This section asks what pressure brings the density of CsHf2InO6 (P4/mmm) to 8.465 g/cm³. A tolerance of 0.020 g/cm³ applies, and the calculations use PBE in VASP 6.6.1. Calculations are available only at 0, 3, 6 and 9 GPa.

Starting at 0 GPa, the calculation returns 8.151 g/cm³. The value so far is too low. It is known that pressure raises the density. The next run therefore uses 6 GPa, which gives 8.466 g/cm³. This meets the target of 8.465 g/cm³ within the tolerance. Two runs were needed in total. By interpolating between the runs, a value of precisely 8.465 g/cm³ is expected near 5.98 GPa.